Finding a crystal with a wanted formation energy among crystals of space group Cmmm

Using r2SCAN in GPAW 26.7.0, I calculated the formation energy for one candidate at a time, to find which of 10 crystals of space group Cmmm reaches −0.4313 eV/atom within 0.0700 eV/atom. For all candidates the mean atomic mass was already available, as follows:

| candidate | mean atomic mass (u) |
|---|---|
| LaNi2Pd3 | 95.93 |
| ZrHf2VO8 | 52.26 |
| Al4RuMo | 50.82 |
| Ti4CN3 | 30.69 |
| HfSn2Pb3O9 | 78.77 |
| ZrSnS4 | 56.36 |
| NbSi | 60.50 |
| ZrNb5N6 | 53.32 |
| TaW4Mo3 | 150.52 |
| GaAu | 133.35 |

To choose the next candidate, I relied on earlier results for crystals of space group Cmmm: those with a higher mean atomic mass mostly show a higher formation energy. The first candidate was ZrNb5N6, for which the formation energy came out as −1.2600 eV/atom. Since this falls short of the target, I turned to a crystal with a higher mean atomic mass, namely HfSn2Pb3O9 (78.77 u), and obtained −1.9488 eV/atom. The result for HfSn2Pb3O9 moved away from the target, against the rule of thumb, so the mean atomic mass is evidently not all that counts. I continued the search nonetheless. As the value was too low, I moved to GaAu, whose mean atomic mass of 133.35 u is higher. It gave −0.0993 eV/atom. This value is too high. A lower mean atomic mass was called for, so I chose LaNi2Pd3, at 95.93 u, which gave −0.4634 eV/atom. This is the crystal sought. The search took four runs in total.